The aim is to find which of 12 crystals of space group Immm has a maximum zone-centre phonon frequency without LO shift of 467 cm⁻¹, to within 20 cm⁻¹. The maximum zone-centre phonon frequency without LO shift is calculated for one candidate at a time with HSE06 in the unnamed plane-wave code.

The search is guided by the mean atomic mass, which is already known for all candidates:

| candidate | mean atomic mass (u) |
|---|---|
| Y2TaN3O | 59.54 |
| La2TaN3O | 73.83 |
| WMo3 | 117.92 |
| TiMo3 | 83.93 |
| Lu2TaN3O | 84.13 |
| Nb2NiSi2 | 60.14 |
| Sc2TaN3O | 46.98 |
| Y2TaAs3O | 85.65 |
| Y2TaP3O | 66.81 |
| Au2Pt | 196.34 |
| Nb2CoSi2 | 60.18 |
| NbMo3 | 95.19 |

Earlier results for crystals of space group Immm show that those with a higher mean atomic mass mostly have a lower maximum zone-centre phonon frequency without LO shift, and this guides the choice of candidates.

Starting with NbMo3 gives a maximum zone-centre phonon frequency without LO shift of 276 cm⁻¹. Since the result is below the target, Nb2CoSi2 is chosen next for its lower mean atomic mass of 60.18 u. Its result is 491 cm⁻¹. A straight line through the two most recent results gives an estimated mean atomic mass of 64.09 u for the target. Y2TaP3O, whose mean atomic mass of 66.81 u is the nearest available, gives 523 cm⁻¹. With Y2TaP3O the value drifted away from the target instead of approaching it. This indicates that the mean atomic mass is not the whole story, and the search continues. Since the result is above the target, La2TaN3O is chosen next for its higher mean atomic mass of 73.83 u. Its result is 658 cm⁻¹. The rule of thumb fails for La2TaN3O, whose result lies further from the target, so the mean atomic mass cannot be all that matters. The search continues from here. With the value above the target, a candidate with a higher mean atomic mass is needed, and Y2TaAs3O (85.65 u) gives 467 cm⁻¹. That matches the target of 467 cm⁻¹ to within tolerance, so this crystal is the one sought, found after five runs.